This search uses HSE03 in VASP 6.6.1 to calculate the minimum direct gap of 14 crystals that contain magnesium, one at a time, until one comes to 4.5 eV within 0.2 eV. Before these calculations, the crystal structures were relaxed with PBEsol.

Here is the mean atomic mass of every candidate, which is known beforehand.

| candidate | mean atomic mass (u) |
|---|---|
| Mg2SeS (P-4m2) | 40 |
| Mg8Se3S5 (P3m1) | 37 |
| MgTe (wurtzite) | 76 |
| Mg3HgTe3S (P3m1) | 86 |
| MgZnCdS3 (P3m1) | 50 |
| La4MgP4O (P-43m) | 72 |
| MgCdS2 (R3m) | 50 |
| MgH2 (rutile) | 9 |
| MgPbTeSe (R3m) | 110 |
| MgTiB2O6 (R-3) | 19 |
| MgAl2C2 (P-3m1) | 20 |
| MgSc2Al2CdO8 (Pm) | 29 |
| MgHfB2O6 (R-3) | 32 |
| MgGeN2 (Pna2_1) | 31 |

The choice is guided by a trend seen earlier for crystals that contain magnesium: those with a higher mean atomic mass tend to have a smaller minimum direct gap.

First up is MgH2, which gives 5.5 eV. Above target. Next is MgSc2Al2CdO8, chosen for its higher mean atomic mass (29 u), and it gives 4.5 eV. That matches 4.5 eV closely enough, so this crystal is the one.